Calculations with SevenNet-l3i5 in SevenNet are used to search 11 crystals that contain zinc. The target is a formation energy of -0.34 eV/atom, with a tolerance of 0.06 eV/atom. One candidate is calculated at a time. For each candidate, the volume per atom has already been calculated. We collect these values here.

| candidate | volume per atom (Å³) |
|---|---|
| ZnGeAs2 (P-4m2) | 23.60 |
| Ca3ZnO4 (Pm-3m) | 13.22 |
| CaZn4CdO6 (Cm) | 13.99 |
| Zn4SiGeO8 (P3m1) | 11.43 |
| MgZnSi2P3N (P1) | 17.63 |
| Zn2CdHg3Te6 (P3m1) | 34.39 |
| ZnTe (P6_422) | 26.65 |
| ZnPbSe2 (R-3m) | 24.23 |
| ZnIn2PbO6 (P-6m2) | 13.63 |
| LaZn3Si2 (P6/mmm) | 18.47 |
| Zn2Cd3Se2S3 (R3m) | 25.17 |

Earlier results for crystals that contain zinc show a pattern. Those with a larger volume per atom mostly have a higher formation energy. This guides the choice of candidates.

The starting candidate is Ca3ZnO4. The value obtained is -2.49 eV/atom. Too low. We move to a larger volume per atom and select ZnTe, with 26.65 Å³. There the value is -0.33 eV/atom. The result matches the target of -0.34 eV/atom. This crystal is the one sought.